This search concerned the biaxial strain in the (110) plane needed for Zr2SiGeO8 (I-4m2) to reach a volume per atom of 11.49 Å³, within 0.02 Å³. The volume per atom was calculated with r2SCAN, using the unnamed plane-wave code. The calculations were restricted to the settings -1, 0, +1 and +2 %, and no other values were accessible.

The search began at 0 %, which gave 11.37 Å³.

Because stretching a crystal usually gives it more volume, and the value obtained so far was too low, the appropriate next setting was +1 %. It gave 11.46 Å³.

The change had been in the right direction but too small, so +2 % was tried next and gave 11.55 Å³.

The target of 11.49 Å³ lay between the results for +1 % and +2 %, which were neighbouring settings, but neither result was within the tolerance. The closer of the two was +1 %, with 11.46 Å³. A straight line between the two results reached the target at about +1.3 %.